Finding the biaxial strain in the (001) plane that sets the minimum direct gap of PbTe (rock salt)

The question is at which biaxial strain in the (001) plane the minimum direct gap of PbTe (rock salt) reaches 0.63 eV, within 0.01 eV. Calculations with PBEsol in VASP 6.6.1 answer it. Runs are available only at -1, -0.5, 0, +0.5 and +1 %.

The first setting is 0 %. It gives 0.65 eV. The value is above the target. The direction is not yet known. A second run at -1 % gives 0.60 eV. A straight line through the last two results meets the target near -0.40 %. The run at -0.5 % gives 0.63 eV. This is within the tolerance of the target, so the search stops.

The following table gives every run from the text above. The rows follow the order of the runs.

```json
[
  {"strain (%)": 0, "minimum direct gap (eV)": 0.65},
  {"strain (%)": -1, "minimum direct gap (eV)": 0.60},
  {"strain (%)": -0.5, "minimum direct gap (eV)": 0.63}
]
```